Search over share of Cl replaced by Se for a set lattice parameter b in BeCl2 (Ibam)

This entry looks for the share of Cl replaced by Se at which BeCl2 (Ibam) has a lattice parameter b of 10.121 Å, within 0.020 Å. The runs use PBE+D3(BJ) in VASP 6.6.1. No setting other than 0, 5, 12.5 and 25 % is open for a run.

Starting at 0 % gives a value of 9.826 Å.

The search began at the end of the range. That first value was too low. So the remaining settings all lie on one side. Next comes 12.5 %, which gives 10.125 Å.

That is within the allowed distance from 10.121 Å. The search is complete.

The setting for exactly 10.121 Å is about 12.33 %, by interpolation between runs.